**Matching a required elastic constant C44 across crystals of space group F-43m**

We sought to identify which of 11 crystals of space group F-43m has an elastic constant C44 of 41.13 GPa, to within 2.00 GPa, by calculating the elastic constant C44 of one candidate at a time with SevenNet-0 in SevenNet.

Values of volume per atom for each candidate, taken from earlier calculations, are listed below.

```json
[
  {"candidate": "BeFeNiSi", "volume per atom (Å³)": 9.7},
  {"candidate": "ScHfCo4", "volume per atom (Å³)": 13.4},
  {"candidate": "LiScRhSb", "volume per atom (Å³)": 16.8},
  {"candidate": "ScTiCo4", "volume per atom (Å³)": 12.8},
  {"candidate": "AlCuAgPt", "volume per atom (Å³)": 15.0},
  {"candidate": "TiCu2Pt", "volume per atom (Å³)": 13.9},
  {"candidate": "Mg4SiSnO8", "volume per atom (Å³)": 10.7},
  {"candidate": "ScZrCo4", "volume per atom (Å³)": 13.6},
  {"candidate": "SiCO4", "volume per atom (Å³)": 13.7},
  {"candidate": "NbCo4W", "volume per atom (Å³)": 12.5},
  {"candidate": "InCu4Pd", "volume per atom (Å³)": 13.9}
]
```

In previous work on crystals of space group F-43m, crystals with a larger volume per atom were found for the most part to have a lower elastic constant C44. This observation informed the order in which candidates were examined. The initial candidate was Mg4SiSnO8, whose elastic constant C44 came out at 85.99 GPa. The result lies above the target. The next candidate, TiCu2Pt, has a larger volume per atom (13.9 Å³) and gave 39.74 GPa. This crystal thus satisfies the target of 41.13 GPa and concludes the search.